# The share of Se replaced by S required for a given lattice parameter c of InSbSe (Pm)

This entry determines the share of Se replaced by S at which InSbSe (Pm) attains a lattice parameter c of 7.525 Å, within a tolerance of 0.008 Å. The calculations use r2SCAN+D3(BJ) and were run in VASP. Calculations can be performed only at the following settings: 0, 25, 50, 75 and 100 %.

A first calculation at 0 % yields 7.574 Å. The next run uses 50 % and gives 7.468 Å. It was chosen because the first run, at a setting at one end of the range, had given a value that was too high, which left only settings on one side. On a linear estimate from the preceding two runs, the target should be met near 23 %. The next run is at 25 %, the nearest setting available, and gives 7.527 Å. This result agrees with the target of 7.525 Å within the tolerance, and the search ends after three runs.